We want to find the biaxial strain in its plane at which ZnSnTe2 (single layer) has a maximum zone-centre phonon frequency without LO shift of 220.0 cm⁻¹, to within 1.0 cm⁻¹. The calculations use PBEsol in GPAW 26.7.0. Only the settings -1.5, 0, +1.5 and +3 % can actually be computed here.

At 0 %, the first result is 213.1 cm⁻¹.

Too low so far. A second run at -1.5 %, to learn the direction, gives 219.6 cm⁻¹. This is within the tolerance, and no further runs are needed.